To identify which of 9 films that contain aluminium has an electron affinity of 4.15 eV, within 0.05 eV, candidates are calculated singly with optB88-vdW in SIESTA. Structural relaxation preceded these calculations and was carried out with PBE.

Previously calculated values of band gap are as follows.

\begin{tabular}{lrrr}
\hline
candidate & crystal structure & film & band gap (eV) \\
\hline
AlGa2SbAs2(11-20) & P3m1 & 4.2 Å & 1.55 \\
AlGa2As2N(010) & Imm2 & 7.7 Å & 0.21 \\
ScAlGaN3(010) & Imm2 & 6.6 Å & 1.93 \\
AlGaInP3(010) & Imm2 & 6.0 Å & 0.53 \\
AlGa2As3(010) & Imm2 & 18.3 Å & 1.04 \\
AlCuO2(11-20) & P6\_3/mmc & 5.8 Å & 1.66 \\
Al5Sb2P3(11-20) & R3m & 8.2 Å & 0.96 \\
Al2GaP3(010) & Cc & 11.7 Å & 1.25 \\
Al2Ga3P5(11-20) & R3m & 5.8 Å & 0.59 \\
\hline
\end{tabular}

The choice of candidates follows a trend seen in earlier results for films that contain aluminium, where a larger band gap mostly goes with a smaller electron affinity.

The search starts with ScAlGaN3(010), which gives 2.75 eV.

With the result too low, the search turns to a smaller band gap. Al5Sb2P3(11-20), with 0.96 eV, gives 4.18 eV.

This lies inside the tolerance, which identifies this crystal as the one sought.